Using PBE+U in VASP, we went through 8 crystals that contain silver one candidate at a time, looking for one with a volume per atom of 21.06 Å³, within 0.40 Å³. The mean atomic mass is already known for every candidate and is listed below.

| candidate | structure | mean atomic mass (u) |
|---|---|---|
| V2CuAgO6 | Cmcm | 36.9 |
| Eu5AgSn3 | P6_3/mcm | 136.0 |
| Na8Mn2Ag6O9 | P-3 | 43.4 |
| ScFeAg2F7 | Imma | 40.9 |
| K2CrAgF6 | Fm-3m | 35.2 |
| VAg2OF5 | P3_1 | 42.0 |
| Ti7Cr2Ag2O19 | C2/m | 32.0 |
| CoAgP2O7 | P2_1 | 31.0 |

For crystals that contain silver, earlier results indicate that the volume per atom is mostly larger where the mean atomic mass is higher. We rely on this when choosing candidates. For VAg2OF5, the first candidate, we obtain 14.72 Å³. This is too low, so we turn to a crystal with a higher mean atomic mass: Na8Mn2Ag6O9, whose mean atomic mass is 43.4 u. It gives 15.16 Å³. The value lies below the target, so we move to Eu5AgSn3, whose higher mean atomic mass of 136.0 u should help. It gives 33.74 Å³. Our results, together with the rule that guided the search, narrow the mean atomic mass of the wanted crystal to a window from 43.4 u to 136.0 u. No untried candidate lies in that window, so the search ends here after three runs. The closest result was 15.16 Å³ for Na8Mn2Ag6O9.